**Matching a wanted substitution energy within point defects in crystals that contain oxygen: a computational search**

Among 9 point defects in crystals that contain oxygen, we look for a substitution energy of 2.569 eV, allowing 0.300 eV. Candidates are calculated one after another with PET-MAD-S 1.6+D3(BJ) in UPET 0.3.1.

The table below lists the change in volume per atom for every candidate, taken from earlier calculations.

```
candidate   crystal structure                                                              defect  change in volume (%)
GaInO3               P6_3/mmc                                          Sn-doped, cell of 30 atoms                   2.3
YNbO4                    P2/c                                          Pb-doped, cell of 24 atoms                   1.1
LiNbO2               P6_3/mmc                                           W-doped, cell of 32 atoms                  −0.7
Sc3Zn2InO8                 Cm                                          Ti-doped, cell of 28 atoms                  −1.4
MgH2SeO5                 C2/c                                           S-doped, cell of 36 atoms                  −2.1
Na2LiSbO4               P-6m2  Mg-doped, −1% biaxial strain in the (0001) plane, cell of 32 atoms                   0.5
LiGaPb2O6               P-31m                                           V-doped, cell of 30 atoms                  −1.9
Ba2TiSnO6               Fm-3m                                          Pb-doped, cell of 40 atoms                   1.5
SnO2                 P4_2/mnm                                          Ta-doped, cell of 24 atoms                  −0.3
```

Earlier results for point defects in crystals that contain oxygen show that those with a larger change in volume per atom mostly have a higher substitution energy, which guides our choice among them. We start with Pb-doped YNbO4, which gives 8.477 eV. The value is above the target. The next candidate should have a smaller change in volume per atom. W-doped LiNbO2 has −0.7 %, and it gives 2.426 eV. This crystal fits the search, and no further candidates need to be checked.